**Finding a crystal with a wanted shear modulus among crystals that contain beryllium**

Goal of this workflow: among 10 crystals that contain beryllium, find one whose shear modulus is within 3 GPa of 25 GPa. The candidates are calculated one at a time in the unnamed plane-wave code at the PBE level. The table below lists the volume per atom of each candidate, taken from earlier calculations.

```
candidate    structure  volume per atom (Å³)
Be3HgTe2S2         R3m                  21.5
ZnBe3O4           Amm2                   8.6
BeSnP2           I-42d                  20.1
Ti8Mn4Be3Os      Pm-3m                  13.4
BeCd2Se2S        I-4m2                  23.9
Be12Co          I4/mmm                   8.0
ZrHfBe10        P6/mmm                  10.3
HfBe5           P6/mmm                  10.2
ZnBe3Te2S2         R3m                  20.0
ZnBe3TeSe2S         Cm                  19.4
```

The search draws on a trend seen in earlier results for crystals that contain beryllium: a larger volume per atom mostly comes with a lower shear modulus.

The first candidate is ZnBe3TeSe2S, and its shear modulus comes out at 42 GPa.

That is too high, so we move to a crystal with a larger volume per atom: Be3HgTe2S2, at 21.5 Å³. It gives 31 GPa.

A linear estimate from the last two results points to a volume per atom of roughly 22.6 Å³. We take BeCd2Se2S, at 23.9 Å³ the nearest one left, and obtain 23 GPa.

This crystal meets the target within the tolerance. The search took three runs in total.